### Which of the crystals that contain germanium came closest to the wanted effective electron mass

In this example we had 13 crystals that contain germanium and wanted to find one with an effective electron mass of 0.35 mₑ, within 0.01 mₑ. We calculated the effective electron mass with MS2 in VASP, one candidate at a time. The structures used here came from an earlier relaxation with PBE. Before starting, we collected the band gap of every candidate from earlier calculations, as shown in the following table.

| candidate | structure | band gap (eV) |
|---|---|---|
| SiGeO4 | F-43m | 4.212 |
| SiGe2SnO8 | P-1 | 1.813 |
| Si2GeN4 | Pm | 3.705 |
| ZrSi2GeSn2N8 | Pm | 1.541 |
| SiGeO4 | P2_1 | 4.362 |
| GeSnO4 | Pmn2_1 | 0.998 |
| GeSnO4 | F-43m | 2.139 |
| Mg4SiGeO8 | P3m1 | 4.132 |
| Ge5Te2SeS2 | I4mm | 0.392 |
| SiGeO4 | Pmn2_1 | 2.939 |
| ZrGeO4 | Cmmm | 1.587 |
| Si9Ge | R3m | 0.992 |
| GeCO4 | F-43m | 3.228 |

Our choice was guided by earlier results for crystals that contain germanium. In those, a larger band gap had mostly come with a larger effective electron mass. Our first calculation was for GeSnO4 (F-43m), which gave 0.27 mₑ. We were below the target. Following the rule of thumb, we tried SiGeO4 (Pmn2_1), whose band gap of 2.939 eV is larger. The result was 0.34 mₑ. This crystal met the target of 0.35 mₑ within the tolerance, so we stopped.